# Mean nearest-neighbour distance of TiPBr (P3m1) as a function of biaxial strain in the (0001) plane

Calculations with PBE+D3(BJ) in GPAW 26.7.0 are used to find the biaxial strain in the (0001) plane at which TiPBr (P3m1) has a mean nearest-neighbour distance of 2.4772 Å, within 0.0006 Å. Calculations can be carried out at -1.5, -1, -0.5 and 0 % and at no other settings.

A value of 2.4846 Å results from the initial run at 0 %. The value obtained so far is too high. Since stretching a crystal usually moves its atoms apart, -1 % was run next, and 2.4772 Å was obtained. This lies within the tolerance of the target, and the search is stopped here.